Search for the thickness of a film with (11-20) faces that gives GaAlAs2 (R3m) the wanted ionisation energy

Calculations with PBEsol (VASP) were used to establish which thickness of a film with (11-20) faces brings the ionisation energy of GaAlAs2 (R3m) to 5.43 eV, with a tolerance of 0.02 eV. Only the settings 4, 8, 12 and 16 Å were accessible in the calculations.

Starting at 12 Å, the calculation yields 5.14 eV.

Because the value is too low and one point alone gives no direction, the next run is placed at 4 Å. It yields 5.44 eV.

The result meets the target of 5.43 eV within the tolerance, which ends the search.